The question addressed here is which of 10 crystals that contain boron reaches a band gap of 4.3 eV, allowing a deviation of 0.1 eV. Candidates were calculated singly with HSE06@PBE in GPAW. Structural relaxation was carried out beforehand with rev-vdW-DF2, and the resulting structures were used without further change.

The mean atomic mass is available for all candidates and is tabulated here.

```
candidate         mean atomic mass (u)
AlGaB2N4 (P3m1)                   21.8
InB2N3 (Amm2)                     29.7
Al3B5N8 (C2)                      15.4
AlB3P2N2 (Cm)                     18.7
AlBN2 (C2/m)                      16.5
B8AsN7 (Fmm2)                     16.2
AlBN2 (Pmma)                      16.5
AlGaBN3 (Cmcm)                    24.9
GaB3As2N2 (Pmm2)                  35.0
Al2BN3 (Amm2)                     17.8
```

Earlier results for crystals that contain boron show that those with a higher mean atomic mass mostly have a smaller band gap. This tendency guides the choice of the next candidate. The search begins with GaB3As2N2, which gives 0.7 eV. The next candidate is Al2BN3, selected for its lower mean atomic mass of 17.8 u, since the previous value was too low. Its result is 3.8 eV. As the result falls short of the target, the search moves to a lower mean atomic mass. The next candidate, Al3B5N8 (15.4 u), yields 4.4 eV. This is the crystal that was looked for, and the search concludes after three runs.